Among 12 crystals that contain tungsten, the aim was to find one with a formation energy of -0.75 eV/atom within 0.02 eV/atom. The formation energy was calculated for one candidate at a time with PBE+D3(BJ) in VASP.

Previously calculated values of the volume per atom for the candidates are summarised below.

```
candidate	structure	volume per atom (Å³)
V3WTeSe7	P3m1	19.973
TaNbW2S8	Pmm2	18.042
TiW2MoS8	Pmm2	17.501
VWO4	P-6m2	11.029
W2Mo2TeSe6S	P3m1	19.988
WMo2SnSe8	P-6m2	20.948
W3MoTe2Se5S	Pm	20.716
TiVWMoS8	Pmm2	17.283
Nb2WMoSe8	Imm2	20.446
Re2W2SeS7	P3m1	17.417
TaW2MoSe8	Pmm2	20.128
WSeS	Pm	18.642
```

Earlier results for crystals that contain tungsten had shown a tendency for those with a larger volume per atom to have a higher formation energy as well, and the search made use of this. A first calculation for TiW2MoS8 yielded a formation energy of -1.01 eV/atom. Since the value fell short of the target, the next candidate had a larger volume per atom. This was WSeS (18.642 Å³), which gave -0.75 eV/atom. This crystal was therefore the one sought, and the search ended.